Task: find the biaxial strain in the (100) plane that brings the density of Ga3InAs4 (Cm) to 5.18 g/cm³. The result may deviate by 0.01 g/cm³. We compute with PBE in GPAW. Only the following settings can be computed: -0.8, 0, +0.8 and +1.6 %.

A run at 0 % comes first. It returns 5.11 g/cm³. The value so far is too low. We know that stretching a crystal usually lowers its density. The next setting is therefore −0.8 %. It gives 5.18 g/cm³. This matches the target of 5.18 g/cm³ within the tolerance. The search ends after two runs.